## Finding the share of Eu replaced by Ba that gives EuO (rock salt) a chosen mean nearest-neighbour distance

We look for the share of Eu replaced by Ba that brings the mean nearest-neighbour distance of EuO (rock salt) to 2.78 Å, within 0.01 Å, using PBE calculations in the unnamed code. Runs are possible only at the following settings: 0, 25, 50, 75 and 100 %.

The search starts at 75 %, which gives 2.73 Å.
This is too low, and one run does not show which way to go. A second run at 100 % gives 2.79 Å.
That is within the tolerance. The search stops here, after two runs.
For exactly 2.78 Å, interpolation between runs gives about 95.8 %.